Question: which of these 9 crystals that contain germanium reaches a minimum direct gap of 4.460 eV, within 0.100 eV? I answer it by calculating candidates one by one with LDA (VWN) in FLEUR. I took the crystal structures from earlier relaxations with PBE.

The mean atomic mass of each candidate is already known and listed below.

| candidate | mean atomic mass (u) |
|---|---|
| GeSn3O8 (Cmmm) | 46 |
| Mg2SiGeO6 (R3) | 25 |
| GeO2 (I4_1/amd) | 35 |
| CsGeI2Br (Pmmm) | 108 |
| Si6GeSn (R3m) | 45 |
| GeC (zinc blende) | 42 |
| Si2GeSnO8 (Immm) | 31 |
| Si7Ge (P-43m) | 34 |
| GeSnO4 (Cmmm) | 43 |

I choose using a trend from earlier results for crystals that contain germanium: where the mean atomic mass is higher, the minimum direct gap is mostly smaller.

I start with Si2GeSnO8, whose minimum direct gap comes out as 2.096 eV.

The value is too low, so the next candidate is Mg2SiGeO6, with a lower mean atomic mass of 25 u. It yields 4.454 eV.

The result is within the tolerance, so this is the crystal I wanted.